For PdPtSi (half-Heusler), which biaxial strain in the (001) plane gives a volume per atom of 15.862 Å³, within 0.020 Å³? I find out by running PBE calculations in VASP. Runs are available at -1.5, 0, +1.5 and +3 % and at no other setting.

My first run, at 0 %, gives 15.698 Å³.
With the value too low, I look at what we know: stretching a crystal usually gives it more volume. This points me to +3 %, and that run gives 16.166 Å³.
According to a linear estimate from the last two runs, about +1.1 % should hit the target. The nearest available choice is +1.5 %. It yields 15.857 Å³.
This meets the target of 15.862 Å³ within the tolerance, and the search stops.